### Searching crystals that contain barium for a given formation energy

The task is to find, among 9 crystals that contain barium, one with a formation energy of -1.1338 eV/atom ± 0.0800 eV/atom. The candidates are calculated one after another with SevenNet-l3i5 in SevenNet. Values of volume per atom, known from earlier calculations, are as follows for each candidate.

```
candidate	structure	volume per atom (Å³)
BaTaNO2	P4mm	14.47
BaLiPrTeO6	F-43m	13.12
BaCaPb2O6	P4/mmm	15.92
BaZrSnPbO6	F-43m	14.75
BaAlBO3F2	P-62c	12.68
Ba2TiSnSe6	P4/mmm	28.83
BaCaHf2O6	P4/mmm	14.32
BaRu2PbO6	P4/nbm	13.06
BaSrAs	I4/mmm	35.78
```

Among crystals that contain barium, earlier results show a common trend: the larger the volume per atom, the higher the formation energy, in most cases. This trend directs the search.

We start with BaTaNO2, which gives -2.3253 eV/atom.

The last value is too low. Choosing a larger volume per atom leads to BaCaPb2O6, with a volume per atom of 15.92 Å³, which gives -1.5728 eV/atom.

Since the value falls short of the target, we turn to a crystal with a larger volume per atom, Ba2TiSnSe6 (28.83 Å³). Its result is -1.1464 eV/atom.

Its result lies within the tolerance, so this is the crystal that was looked for.